The target is a minimum direct gap of 2.227 eV, with a tolerance of 0.070 eV. The candidates are 12 crystals that contain antimony. The minimum direct gap comes from r2SCAN+rVV10 calculations in VASP, one crystal at a time. The crystal structures had been relaxed with rev-vdW-DF2 before these calculations. The mean atomic mass is available for all candidates before the search. The list follows.

| candidate | structure | mean atomic mass (u) |
|---|---|---|
| Ge2SbS2I3 | Cmcm | 88.98 |
| GeBi2Sb2I2 | R-3m | 141.13 |
| BSbN2 | Amm2 | 40.15 |
| GeBi3SbS7 | P3m1 | 87.15 |
| ScGeSbTe4 | R3m | 107.11 |
| AlB5Sb6 | Pm | 67.63 |
| GeBiSbTe4 | Pm | 130.54 |
| Sb2O3 | Pccn | 58.30 |
| BiSb3Te4Se2 | R3m | 124.26 |
| GeBiSbTe4 | C2/m | 130.54 |
| Ge2SbAsTe5 | P3m1 | 108.88 |
| GeBi3SbSe7 | P3m1 | 114.51 |

Earlier data on crystals that contain antimony link the mean atomic mass to the minimum direct gap. A higher mean atomic mass there mostly means a smaller minimum direct gap. This directs the search.

Starting with Ge2SbAsTe5 gives 0.164 eV.

The value falls short. Moving to a lower mean atomic mass, the next candidate is Sb2O3 (58.30 u). It gives 2.196 eV.

This crystal is the match. The search took two runs.